The lattice parameter a of Y (hcp) is to be brought to 3.5078 Å, within 0.0060 Å, by choosing the pressure. PBEsol calculations in the unnamed code are used. Runs can be made at 0, 1.5, 3 and 4.5 GPa only.

At 0 GPa, the first result is 3.5982 Å.

So far the value was too high. The search moved to 1.5 GPa because pressure usually shortens the lattice parameters. This run gave 3.5539 Å.

By a linear estimate, the target lies at about 3.1 GPa. The run is made at 3 GPa, the nearest possible setting. It yields 3.5118 Å.

This is close enough to the target. The search took three runs in all.